**The maximum zone-centre phonon frequency without LO shift of VCrNi8 (P4/m) as a function of biaxial strain in the (001) plane: locating a target value**

For VCrNi8 (P4/m), we look for the biaxial strain in the (001) plane that gives a maximum zone-centre phonon frequency without LO shift of 286.5 cm⁻¹, accepting a deviation of 1.0 cm⁻¹. The runs are done with the unnamed code at the r2SCAN level. Keep in mind that calculations are possible at -2.4, -1.2, 0, +1.2 and +2.4 % and at no other settings.

Run 1 is made at +1.2 %. Result: 278.4 cm⁻¹. This is too low, and one point alone does not tell us which way to move. The second run, at +2.4 %, gives 273.3 cm⁻¹. From a linear estimate through the two most recent runs, the target should lie at about -0.7 %. The next run is at -1.2 %, the nearest available setting, and gives 288.5 cm⁻¹. The target is enclosed by the runs at -1.2 % and +1.2 %. We therefore take 0 %, between the two, and obtain 283.6 cm⁻¹. Since -1.2 % and 0 % are adjacent settings and their results lie on opposite sides of the target of 286.5 cm⁻¹, the search cannot go further. Neither is close enough. Of the two, -1.2 % comes nearer, giving 288.5 cm⁻¹. Drawing a straight line between the two results, the target would lie at about -0.7 %.